For 9 films that contain oxygen, an electron affinity of 4.516 eV is sought, within 0.050 eV. One candidate at a time is calculated, using LAK in VASP 6.6.1. The crystal structures were relaxed beforehand with PBEsol. This is a different method.

For each candidate, band gap has already been calculated. The results are given in the table.

| candidate | crystal structure | film | band gap (eV) |
|---|---|---|---|
| TiGe2O6(001) | C2 | 5.8 Å | 3.185 |
| Ti5Se2O8(001) | – | 12 Å, Se at the surface | 0.770 |
| TiO2(10-11) | P6_222 | 7.8 Å | 3.984 |
| Si2SO3(0001) | – | 7 Å, S at the surface | 3.474 |
| In2O3(110) | C2/m | 9.5 Å | 1.499 |
| BiAsO4(001) | I4_1/a | 11.6 Å | 3.276 |
| Y2ScAlO6(11-20) | P-6m2 | 5.3 Å | 3.349 |
| AlGaO3(11-20) | R3c | 9.8 Å | 2.901 |
| AlGaCu2O4(001) | Pnnm | 4.4 Å | 1.085 |

It has been found for films that contain oxygen that, where the band gap is larger, the electron affinity is mostly smaller. This guides the search. First, Si2SO3(0001) is calculated. The result is 4.080 eV. The result is too low. A smaller band gap is therefore sought. AlGaO3(11-20) is chosen (2.901 eV), and it gives 4.540 eV. This crystal meets the requirement. The search is finished after two runs.